The aim here is a mean nearest-neighbour distance of 2.4140 Å for Mo4SeS7 (P3m1), to within 0.0005 Å, by adjusting the pressure. Each trial is a calculation with MACE-MPA-0+D3(BJ) in MACE. The calculations can only be carried out at a fixed set of settings, namely 0, 1, 2, 3 and 4 GPa.

At 0 GPa, the starting point, the result is 2.4191 Å.

With the current result too high, physics offers a clear hint: pressure usually brings the atoms closer together. Following that hint, the search moves to 2 GPa, which gives 2.4139 Å.

That result lies within the tolerance, and the search ends here, after two runs.